Here is the question. Which of these 12 crystals of three elements has an effective electron mass of 0.525 mₑ, within 0.020 mₑ? We calculate the effective electron mass one candidate at a time, with r2SCAN in the unnamed plane-wave code.

Earlier calculations already give the minimum direct gap for each candidate. The table shows them.

```
candidate	structure	minimum direct gap (eV)
GaI3O9	P6_3	4.0
Ba3SrTe4	Pm-3m	2.0
Tl2PbO3	Cmcm	0.4
MgZn4Te5	R3m	1.8
InTlS2	I4/mcm	1.2
AuBiS2	P-6m2	1.8
NaBF4	Cmcm	9.4
Ca3SiTe	P-6m2	0.7
Si4Se7S	C2	3.0
BaZrO3	cubic perovskite	4.0
ZnSiN2	Pna2_1	4.2
GeSn3O8	C2/m	1.8
```

For crystals of three elements, a larger minimum direct gap mostly goes with a larger effective electron mass. That is what earlier results show. So it guides which candidate we pick.

The search begins with Ba3SrTe4. Its effective electron mass is 0.379 mₑ. The value is below the target. Next comes a crystal with a larger minimum direct gap: GaI3O9, at 4.0 eV. Its result is 0.829 mₑ. Draw a straight line through the last two results. It puts the target at a minimum direct gap of about 2.6 eV. Of the crystals left, Si4Se7S comes nearest, at 3.0 eV. It gives 0.512 mₑ. That is close enough to the target. This crystal is the one, and it took three runs to find.